Selecting among crystals that contain iodine by density

We seek, among 11 crystals that contain iodine, a crystal whose density equals 6.448 g/cm³ to within 0.100 g/cm³, calculating the density of each candidate in turn with CP2K 2026.2 using PBEsol.

The mean atomic mass of every candidate is already known and is listed in the following table.

| candidate | structure | mean atomic mass (u) |
|---|---|---|
| Bi2Sb2P3I3 | Cm | 113.5 |
| NaIO2F2 | Cmcm | 36.6 |
| BaLi2I4 | P-42m | 94.1 |
| Rb12IBr10Cl | C2/m | 82.8 |
| KCdI3 | cubic perovskite | 106.4 |
| TlPbI3 | Cmcm | 158.5 |
| Ca2I2O | Cmmm | 70.0 |
| CsSnIBrCl | Pmm2 | 98.8 |
| LiI | rock salt | 66.9 |
| Ca4IBr7 | Cm | 70.5 |
| TlPbI2Br | Pmmm | 149.1 |

The choice of candidates was guided by earlier results for crystals that contain iodine, in which a higher mean atomic mass is mostly accompanied by a higher density.

1. Beginning with NaIO2F2, one obtains a density of 3.810 g/cm³.
2. Too low a result leads next to KCdI3, whose mean atomic mass of 106.4 u is higher, and the calculation gives 4.253 g/cm³.
3. Because the last value is too low, TlPbI3 is chosen next for its higher mean atomic mass of 158.5 u, yielding 6.489 g/cm³.

At 6.489 g/cm³, TlPbI3 meets the target, completing the search in three runs.